For PbSe (rock salt), the pressure that brings the mean nearest-neighbour distance to 3.05 Å within 0.01 Å was sought through calculations with PBEsol in VASP 6.6.1. Only the values 0, 2, 4 and 6 GPa can be sampled in the calculations.

The calculation at 6 GPa, the first of the series, gave 2.96 Å. The result up to this point was too low. This, together with the fact that pressure usually brings the atoms closer together, led to 2 GPa being calculated next, and 3.02 Å was obtained.

A straight line through the last two runs reaches the target at about 0.0 GPa. The nearest available setting, 0 GPa, gave 3.05 Å. With this, the target was reached to within the tolerance after three runs in total.